### Screening films that contain nitrogen for a crystal with a given ionisation energy

The task is to pick, from 11 films that contain nitrogen, a crystal with an ionisation energy of 4.08 eV within 0.07 eV. We calculate the ionisation energy with PBEsol in GPAW 26.7.0, one candidate at a time. Earlier calculations provide the mean nearest-neighbour distance of each candidate, and we list these values here.

| candidate | crystal structure | film | mean nearest-neighbour distance (Å) |
|---|---|---|---|
| BaCSNCl(010) | P2_1/m | 9.2 Å | 1.95 |
| InN(11-20) | wurtzite | 7.1 Å | 2.10 |
| AlIn2P2N(11-20) | P3m1 | 3.8 Å | 2.18 |
| YIn2N3(010) | Immm | 4.8 Å | 2.31 |
| Ca3AsN(001) | Pnma | 13.3 Å | 2.46 |
| In4AsPN2(100) | – | 8 Å, As at the surface | 2.22 |
| Ge15P2N18(0001) | – | 8 Å, P at the surface | 1.84 |
| Sn3N4(0001) | P6_3/m | 6.9 Å | 2.06 |
| SiGeN2O(100) | P2_1 | 14.4 Å | 1.70 |
| Sc3Al2N5(001) | – | 11 Å, Al at the surface | 2.10 |
| TiSiN2O(010) | Cc | 8.7 Å | 1.70 |

Earlier results for films that contain nitrogen show that those with a larger mean nearest-neighbour distance mostly have a lower ionisation energy. This guides the choice of the next candidate.

A first calculation for Sc3Al2N5(001) yields an ionisation energy of 5.38 eV. The value lies above the target, so the next candidate should have a larger mean nearest-neighbour distance. We choose YIn2N3(010) (2.31 Å) and obtain 4.11 eV. That settles the search: this crystal is the one that was looked for.